So, for PtSn (NiAs type), we're looking for the strain along [0001] under uniaxial stress where the density comes out at 13.054 g/cm³, within 0.004 g/cm³. Each run is a PBEsol calculation in VASP. Before guessing, remember that the setting can only be -1.5, -1, -0.5 and 0 %, because those are the runs we are able to do.

At 0 %, the first calculation comes out at 13.001 g/cm³. Here is the reasoning. The value is too low, and stretching a crystal usually lowers its density. Following that, we pick -0.5 % and get 13.029 g/cm³.

From a linear estimate based on the last two runs, the target should be near -0.95 %, so the next run is at -1 %, the nearest available, giving 13.056 g/cm³. And that does it. At -1 % the value is 13.056 g/cm³, close enough to 13.054 g/cm³, and it took three runs.

Now lining up the runs in the order they were made gives the following table.

```
strain (%),density (g/cm³)
0,13.001
-0.5,13.029
-1,13.056
```